**Locating a crystal with a set effective electron mass among crystals of space group P3m1**

Objective: an effective electron mass of 0.994 mₑ ± 0.030 mₑ among 11 crystals of space group P3m1. Method: rSCAN in VASP, one candidate per run.

The candidates and their minimum direct gaps, as obtained in earlier calculations, are listed here.

| candidate | minimum direct gap (eV) |
|---|---|
| HfSiC2 | 1.7 |
| LaYO3 | 4.9 |
| La5AlO9 | 3.3 |
| LaAlO3 | 3.3 |
| In3As2P | 0.3 |
| Al3As2P | 2.7 |
| MgZnSe2 | 2.2 |
| HgSiPN | 0.3 |
| MgZnSeS | 2.5 |
| CaZnSe2 | 1.8 |
| CdPbSe2 | 1.9 |

Guiding rule, from earlier results for crystals of space group P3m1: the minimum direct gap and the effective electron mass mostly rise together, so a larger minimum direct gap points to a larger effective electron mass.

Run 1: In3As2P, 0.024 mₑ. The result is too low. LaYO3, with a larger minimum direct gap (4.9 eV), follows and gives 1.010 mₑ. That matches the target of 0.994 mₑ, so this crystal is the one sought. The search is complete after two runs.